Searching films with (110) faces for a target ionisation energy

Which of 9 films with (110) faces has an ionisation energy of 2.9 eV, within 0.1 eV? We calculate the ionisation energy for one candidate at a time, with PBE in VASP 6.6.1. Earlier calculations give the band gap of each candidate. The table lists them.

| candidate | crystal structure | film | band gap (eV) |
|---|---|---|---|
| Sc2Si2O7(110) | C2/m | 10.2 Å | 4.1 |
| Ca3BN3(110) | P4/mmm | 5.1 Å | 0.9 |
| CsTlBrCl(110) | P4mm | 3.4 Å | 3.2 |
| GeSnO4(110) | I4_1md | 9.4 Å | 1.5 |
| Si(110) | Ia-3 | 4.7 Å, H-capped | 2.1 |
| InAgS2(110) | I-42d | 4.2 Å | 2.0 |
| Y2Si2SeO6(110) | – | 11 Å, Se at the surface | 3.9 |
| SrS(110) | rock salt | 6.4 Å | 1.3 |
| Cd3Se2S(110) | Cmc2_1 | 4.2 Å | 2.2 |

Among films with (110) faces, a larger band gap mostly goes with a higher ionisation energy, as earlier results show. This guides our next pick.

1. The first candidate is Cd3Se2S(110). Its ionisation energy comes out as 6.0 eV.
2. We need a lower value, so we move to a smaller band gap. Ca3BN3(110) has 0.9 eV and gives 2.9 eV.

Target met: Ca3BN3(110) yields 2.9 eV. This takes two runs.